Target longitudinal speed of sound within a group of crystals that contain tantalum

This entry searches 10 crystals that contain tantalum for one with a longitudinal speed of sound of 4.73 km/s, within 0.10 km/s. Candidates are calculated one by one with PBE in VASP 6.6.1.

From earlier calculations, the candidates have the following values of volume per atom.

```
candidate          volume per atom (Å³)
LiTa2AgO6 (R3)                    11.88
TaNbB2 (P4/mmm)                   12.20
TaNbN2 (Amm2)                     10.74
TaSi (I4_1md)                     17.12
Ta2VMn (P2/m)                     15.27
TiTa2Si6 (C222)                   14.50
TaSn2BiO6 (R-3)                   15.27
Li2TaCo3O8 (R-3m)                  9.90
HfTaNb2C4 (Cmmm)                  11.53
TaAl (Cmmm)                       16.81
```

For crystals that contain tantalum, earlier results indicate that the longitudinal speed of sound is mostly lower where the volume per atom is larger. The search uses this to decide which candidate to try.

The search starts with Li2TaCo3O8. The result is 6.08 km/s.

This is too high. The next candidate is TaNbB2, whose volume per atom is larger, at 12.20 Å³. It gives 6.77 km/s.

TaNbB2 goes against the rule of thumb. Its result is further from the target. The volume per atom alone does not decide. The search continues. Since the result was above the target, I moved to a larger volume per atom and tried TaAl (16.81 Å³), which gave 4.87 km/s.

Too high, so the search moves to a larger volume per atom. TaSi has 17.12 Å³ and gives 4.75 km/s.

That matches 4.73 km/s. Search done after four runs.